The pressure giving LiTa2AgS6 (Cmmm) a mean nearest-neighbour distance of 2.4436 Å (within 0.0020 Å) is sought. Each run uses r2SCAN in VASP. Runs are available only at 0, 1.5, 3, 4.5 and 6 GPa.

The first calculation, at 0 GPa, gives 2.4859 Å. Because pressure usually brings the atoms closer together, a value that is too high calls for a step toward 1.5 GPa. Run at 1.5 GPa: 2.4742 Å.

From a linear fit to the last two runs, target near 5.4 GPa. Closest setting 6 GPa gives 2.4443 Å. The result is close enough to 2.4436 Å. Search ends.